### A scan over the strain along [0001] under uniaxial stress to reach a wanted density for ZrTa6C7 (R-3m)

Our aim is a density of 13.51 g/cm³ for ZrTa6C7 (R-3m), within 0.01 g/cm³. The setting to vary is the strain along [0001] under uniaxial stress, and each run is a PET-OMAD-S calculation in UPET 0.3.1. Runs can be done at -2, -1, 0, +1 and +2 %, but not at any setting in between or beyond.

We start at 0 % and get 13.41 g/cm³. Physics helps here: stretching a crystal usually lowers its density. As the current value is too low, we move to -1 %. The result is 13.46 g/cm³.

A linear estimate from the last two runs points to about -2.0 %. We use -2 %, the nearest setting we can run, and obtain 13.51 g/cm³. That is close enough to the target of 13.51 g/cm³, so the search ends after three runs.